### The biaxial strain in the (0001) plane that gives SiGe9 (R3m) a chosen mean nearest-neighbour distance

The task is to find a biaxial strain in the (0001) plane for SiGe9 (R3m). At that biaxial strain in the (0001) plane, the mean nearest-neighbour distance should be 2.4326 Å, within 0.0010 Å. Calculations with Tersoff in LAMMPS 22 Jul 2025 answer this. The settings at which a calculation may be performed are restricted to -1.5, -1, -0.5 and 0 %.

The first result is 2.4124 Å. It comes from the run at -1.5 %.

So far the result was too low. It is known that stretching a crystal usually moves its atoms apart. That pointed to -0.5 % as the next setting. The run gave 2.4258 Å.

A linear estimate from the last two runs points to about +0.01 %. The run at 0 % is the nearest possible. Its value is 2.4327 Å.

The target is met within the tolerance. That ends the search after three runs.